### Searching point defects in crystals that contain oxygen for a given change in volume per atom

Here is the search for a change in volume per atom of -1.4 %, within 0.2 %, among 12 point defects in crystals that contain oxygen. Each candidate was calculated in turn with PBE in Quantum ESPRESSO.

The table below collects the distance to the site's neighbours of the candidates from earlier calculations.

```
candidate,crystal structure,defect,mean distance to neighbours (Å)
LaYTa2O8,P2,"N-doped, cell of 24 atoms",1.9633
SrZrNb2O8,C2,12.5% As,2.4112
AlAgO2,R-3m,"Mg-doped, cell of 28 atoms",2.0685
Li2IrReO6,R-3,25% Zn,1.9329
TiGeO4,P-42_1m,"Sc-doped, cell of 24 atoms",2.0772
Mg4Zn3O7,R3m,11.1% Ga,2.0847
Ba2LaNbO6,C2/m,16.7% F,2.3599
Ti2CdNiO6,R3,"Bi-doped, cell of 40 atoms",2.3514
La3YO6,P3m1,5.56% F,2.4942
LaHO,P4/nmm,"Cl-doped, cell of 24 atoms",2.8114
SnO2,rutile,"6.25% F, +3% biaxial strain in the (001) plane",2.2710
ZrHfGe2O8,I-4,"Si-doped, cell of 24 atoms",1.6802
```

Among point defects in crystals that contain oxygen, a larger distance to the site's neighbours has mostly gone with a larger change in volume per atom in earlier results. That steered which candidate I picked next. First up was SnO2 with 6.25% F, with a result of 1.7 %. The value was above the target. Going to a smaller distance to the site's neighbours meant Mg-doped AlAgO2, at 2.0685 Å, which gave 1.1 %. That is too high, so the next candidate needed a smaller distance to the site's neighbours: Li2IrReO6 with 25% Zn, with 1.9329 Å. It gave 2.0 %. Against the rule of thumb, Li2IrReO6 with 25% Zn took the result further from the target, which shows that the distance to the site's neighbours isn't all that matters. With the result too high, Si-doped ZrHfGe2O8 came next because of its smaller distance to the site's neighbours (1.6802 Å). It gave -1.5 %. That puts it within the tolerance, so I stopped the search with this crystal.